At which biaxial strain in the (10-10) plane does Ti (hcp) attain a strain normal to the plane of −2.2 %, within 0.2 %? The question was addressed by a series of TM calculations in VASP 6.6.1. The runs are restricted to the settings -2.4, -1.2, +1.2 and +2.4 %.

The first run, at −2.4 %, gave 2.2 %. Because a crystal that is stretched in a plane usually gets thinner across it, a result that is too high indicates on which side the next setting lies. −1.2 % was therefore run, giving 1.0 %.

A linear estimate from the last two results places the target near +2.0 %. The closest available setting is +2.4 %, which gave −2.1 %. This lies within the tolerance, and the search was completed.